To identify the shear strain between [100] and [010] giving a mean nearest-neighbour distance of 2.2735 Å (tolerance 0.0004 Å) for WP2 (Cmc2_1), we performed PBEsol calculations in SIESTA 5.4.2 at several settings. Runs are available at 0, +1.12, +2.25 and +3.38 % and at no other settings.

The first run, at +3.38 %, gives 2.2657 Å.

An undershoot at the very first run, which used the outermost setting, leaves a single direction open. Moving one step in that direction, to +2.25 %, gives 2.2684 Å.

From the last two runs, a linear estimate puts the target at approximately +0.1 %. At 0 %, the closest available setting, the value is 2.2737 Å.

This meets the target within the tolerance, and the search is therefore complete.